## Biaxial strain in the (111) plane as a control on the in-plane stress of MnCo (CsCl type)

We ask at which biaxial strain in the (111) plane the in-plane stress of MnCo (CsCl type) reaches 6.261 GPa, within 0.800 GPa, and answer this with calculations using MEAM in LAMMPS 22 Jul 2025. Only the settings -3, -1.5, +1.5 and +3 % enter the calculations, so the answer must come from among them.

At +1.5 %, the first calculation yields 4.686 GPa. The value so far is too low. Since more stretching needs more tensile stress, the search moves to +3 %, which gives 8.909 GPa. No available setting meets the target. The target of 6.261 GPa lies between the results for +1.5 % and +3 %, which are neighbours, and +1.5 % comes closest with 4.686 GPa. Linear interpolation between them places the target near +2.1 %.